To locate the biaxial strain in the (0001) plane giving a strain normal to the plane of 0.906 % (within 0.200 %) for PtIrO4 (P-3m1), a series of PBE+D3(BJ) calculations was run in VASP. The grid of settings comprised -1.6, -0.8, +0.8 and +1.6 % only.

Starting at −1.6 %, we obtained 1.808 %.

The value obtained so far was too high. Since a crystal that is stretched in a plane usually gets thinner across it, the next run used −0.8 %, which gave 0.921 %.

This was within the tolerance, and the search ended.